We want the minimum direct gap of Mg2ZnO3 (C2/m) to equal 3.503 eV, within 0.010 eV. The setting we vary is the biaxial strain in the (001) plane. Each run is a PBEsol calculation in VASP. Only the following settings can be chosen for a run: -3, -2, -1 and 0 %.

Let us start with 0 %. The result is 3.389 eV.

A result that is too low at the outermost setting leaves only one direction open. The subsequent run therefore used −1 %, for which the value was 3.509 eV.

This is within the tolerance. So the search stops here.